We search 10 crystals of space group I4/mmm for one with a longitudinal speed of sound of 2.728 km/s to within 0.200 km/s, running PBE calculations in SIESTA one candidate at a time. Earlier work has given us the mean nearest-neighbour distance for all candidates, shown in the following table.

| candidate | mean nearest-neighbour distance (Å) |
|---|---|
| BaO2 | 1.920 |
| Li2PtH4 | 1.824 |
| TiH2 | 1.915 |
| Mg3Cu2O5 | 2.116 |
| Li3AuBr4 | 2.774 |
| ZrH2 | 2.085 |
| Li2NiH4 | 1.695 |
| Sr2Ca2AsPBr2 | 3.028 |
| C | 1.536 |
| Li3AuI4 | 3.016 |

In earlier results for crystals of space group I4/mmm, mean nearest-neighbour distance and longitudinal speed of sound mostly move in opposite directions: a larger mean nearest-neighbour distance tends to mean a lower longitudinal speed of sound. First up is Li2PtH4. Its longitudinal speed of sound is 3.138 km/s. Since the result is above the target, we pick a crystal with a larger mean nearest-neighbour distance, namely TiH2 (1.915 Å). It gives 6.581 km/s. Against expectation, TiH2 ends up further from the target. The mean nearest-neighbour distance is only part of the picture, and the search continues. With the result above the target, the next choice is Mg3Cu2O5, which has a larger mean nearest-neighbour distance of 2.116 Å. Its result is 7.537 km/s. The result for Mg3Cu2O5 moved away from the target, against the rule of thumb, so the mean nearest-neighbour distance is not all that counts. The search goes on. We need to come down, so we try a larger mean nearest-neighbour distance: Li3AuBr4 at 2.774 Å, which gives 3.081 km/s. That is too high, so the next candidate should have a larger mean nearest-neighbour distance: Li3AuI4, with 3.016 Å. It gives 2.756 km/s. This is close enough, so the search ends with this crystal after five runs.